**Finding the strain along [100] under uniaxial stress that gives Co2Ni3Si10 (Immm) the wanted volume per atom**

We seek the strain along [100] under uniaxial stress at which Co2Ni3Si10 (Immm) attains a volume per atom of 12.74 Å³ to within 0.02 Å³, determining it through r2SCAN calculations in VASP 6.6.1. It should be kept in mind that the available settings are limited to -3, -1.5, 0, +1.5 and +3 %.

The opening run is made at 0 % and returns 12.66 Å³.

The result so far was too low, and since stretching a crystal usually gives it more volume, the next run used +3 %, which gave 12.84 Å³.

A linear estimate based on the two latest runs gives roughly +1.3 %, and the calculation at the closest available setting, +1.5 %, returns 12.74 Å³.

This value is within the tolerance of the target, so no further runs were needed, and the search was complete after three runs.